Among 13 crystals of four elements, we look for one with a band gap of 2.0 eV ± 0.1 eV. Candidates are calculated one by one with PBEsol in GPAW 26.7.0. The crystal structures were relaxed beforehand with PBE.

The mean atomic mass of each candidate is already known:

| candidate | structure | mean atomic mass (u) |
|---|---|---|
| CoNi2IrSi8 | P2/m | 49 |
| MgZnSi2O6 | Cm | 24 |
| GaIn2Sb2As | Cm | 103 |
| CsRbLi4I6 | C2/m | 84 |
| InAgMo2O8 | I-4 | 45 |
| ScAl2Ga2N5 | P1 | 31 |
| YFeBi2O6 | R3 | 66 |
| Sn2Te2SeS | C2/m | 101 |
| ZrHfCoP | P-1 | 90 |
| YAl3Ga2N6 | Cm | 33 |
| GaTlSeS | P4/mmm | 96 |
| Sc2AlGaN4 | Cm | 30 |
| AlGaAsN | P3m1 | 46 |

The choice uses a trend from earlier results for crystals of four elements: where the mean atomic mass is higher, the band gap is mostly smaller.

GaTlSeS is calculated first and gives 0.0 eV. Too low, so next a crystal with a lower mean atomic mass: CoNi2IrSi8, at 49 u. It gives 0.0 eV. To raise the result, the next crystal has a lower mean atomic mass: MgZnSi2O6, 24 u, giving 3.1 eV. Drawing a straight line through the last two results gives a mean atomic mass of about 33 u. The closest remaining crystal is YAl3Ga2N6, at 33 u, with 2.3 eV. Too high, so next a crystal with a higher mean atomic mass: InAgMo2O8, at 45 u. It gives 0.8 eV. After five runs, the search ends without a match. The results so far and the rule that guided the search put the wanted mean atomic mass between 33 u and 45 u, but no untried candidate falls in that range. The closest result was that of YAl3Ga2N6, at 2.3 eV.